### Candidates among crystals of three elements for a chosen mean nearest-neighbour distance

Among 14 crystals of three elements, one with a mean nearest-neighbour distance of 2.3324 Å (tolerance 0.0500 Å) is sought. The mean nearest-neighbour distance is calculated candidate by candidate using MS2 in VASP.

Known values of mean atomic mass for the candidates are as follows.

<table>
<tr><th>candidate</th><th>structure</th><th>mean atomic mass (u)</th></tr>
<tr><td>SrPd2As2</td><td>I4/mmm</td><td>90.06</td></tr>
<tr><td>ScNbO4</td><td>P-4m2</td><td>33.64</td></tr>
<tr><td>Zn2SeS</td><td>P6_3mc</td><td>60.45</td></tr>
<tr><td>BaLiBi</td><td>P6_3/mmc</td><td>117.75</td></tr>
<tr><td>ZrHf3N4</td><td>Pm-3m</td><td>85.34</td></tr>
<tr><td>Rb2CdCl4</td><td>I4/mmm</td><td>60.74</td></tr>
<tr><td>K5NaSb2</td><td>P3m1</td><td>57.75</td></tr>
<tr><td>TiNbN2</td><td>P-6m2</td><td>42.20</td></tr>
<tr><td>Hf2TeN</td><td>Pmm2</td><td>124.65</td></tr>
<tr><td>ZrCdCu2</td><td>Heusler</td><td>82.68</td></tr>
<tr><td>HgPbSe2</td><td>P-4m2</td><td>141.43</td></tr>
<tr><td>SnPbTe2</td><td>R-3m</td><td>145.28</td></tr>
<tr><td>Ni2SiGe</td><td>Pmm2</td><td>54.53</td></tr>
<tr><td>Cs3KAu4</td><td>Im-3m</td><td>153.21</td></tr>
</table>

For crystals of three elements, previous results suggest that the mean nearest-neighbour distance is mostly larger when the mean atomic mass is higher, and the candidates are chosen with this in mind.

1. The first calculation, for SrPd2As2, gives a mean nearest-neighbour distance of 2.6941 Å.
2. As the result is too high, the search moves to a lower mean atomic mass, choosing Zn2SeS (60.45 u). This gives 2.3627 Å.

This crystal is therefore the one that was looked for, and no further candidates need checking.